For CoSi2 (fluorite), the pressure is sought at which the product of resistivity and mean free path equals 9.05 ×10⁻¹⁶ Ω m² to within 0.01 ×10⁻¹⁶ Ω m². The runs were made in Quantum ESPRESSO 7.5 with PBEsol. The choice of setting is confined to 0, 3, 6 and 12 GPa, as runs cannot be performed anywhere else.

A first run was made at 12 GPa, giving 8.92 ×10⁻¹⁶ Ω m². The first run was made at an end of the available range, and the value obtained was too low. Only settings on one side therefore remain, and 6 GPa is used next. A value of 9.05 ×10⁻¹⁶ Ω m² is obtained. The result lies within the tolerance of the target, and no further runs are made. In total, two runs were required.